Which biaxial strain in its plane gives SnS2 (single layer) a maximum zone-centre phonon frequency without LO shift of 346 cm⁻¹, within 1 cm⁻¹? This is found by calculation, with PET-OMat-S+D3(BJ) in UPET. Calculations are limited to 0, +0.75, +1.5 and +3 %.

Starting at 0 %, the value comes out at 358 cm⁻¹. Since the first run sat at the edge of the available settings and its value was too high, the remaining settings all lie on one side. Of these, +1.5 % is tried next and gives 346 cm⁻¹. That is within the tolerance, so the search ends here.